The question is at what biaxial strain in the (010) plane the band gap of Cd4PbSe5 (Imm2) equals 1.21 eV, give or take 0.01 eV. Each run is a PBE calculation in GPAW. Only a fixed set of settings can be run here: -0.75, 0, +0.75 and +1.5 %.

The first run, at +1.5 %, gives 1.08 eV. We started at the end of the range, and the result came out too low. That leaves settings on one side only. Next is 0 %, which gives 1.17 eV. A straight line through the last two runs reaches the target at about −0.67 %. The nearest available setting is −0.75 %, which gives 1.21 eV. Close enough to the target of 1.21 eV. The search ends after three runs.

Below is a summary of the runs, in the sequence they were carried out.

```
strain (%),band gap (eV)
1.5,1.08
0,1.17
-0.75,1.21
```